Which of the crystals of space group Pm has the electronic permittivity I am after

I am searching 11 crystals of space group Pm for an electronic permittivity of 6.4, within 0.1, calculating one candidate at a time with PBEsol in VASP.

Listing the minimum direct gap of each candidate, taken from calculations done before:

| candidate | minimum direct gap (eV) |
|---|---|
| Mg2ZnCdSe4 | 1.331 |
| Ga4SeS3 | 1.942 |
| ZnBe3O4 | 3.630 |
| K2Y2S3O | 2.192 |
| Al3BN4 | 4.256 |
| YAl2GaN4 | 2.671 |
| Zn3CdSeS3 | 1.505 |
| Zn3CdS4 | 1.680 |
| LaBrCl2 | 3.656 |
| Mg3Zn3W2N8 | 3.151 |
| Al7GaP8 | 1.726 |

I go by a trend among crystals of space group Pm: a larger minimum direct gap usually comes with a lower electronic permittivity.

Starting with Zn3CdS4, I get an electronic permittivity of 6.1. The result is below the target, so I picked Zn3CdSeS3, with a smaller minimum direct gap of 1.505 eV. Result: 6.4. Close enough to 6.4. This is the one.